# Tuning the density of Ga3AlN4 (Pm) by biaxial strain in the (001) plane

The aim is to find the biaxial strain in the (001) plane at which Ga3AlN4 (Pm) has a density of 5.366 g/cm³, to within 0.010 g/cm³. Calculations were carried out with PET-OMat-S in UPET. Only the following settings can be computed: -1, 0, +1 and +2 %.

The search begins at 0 %, where the result is 5.290 g/cm³. So far the value is too low. It is known that stretching a crystal usually lowers its density. The search therefore continues with -1 %, and the result is 5.369 g/cm³. This agrees with the target of 5.366 g/cm³ within the tolerance, and the search ends after two runs.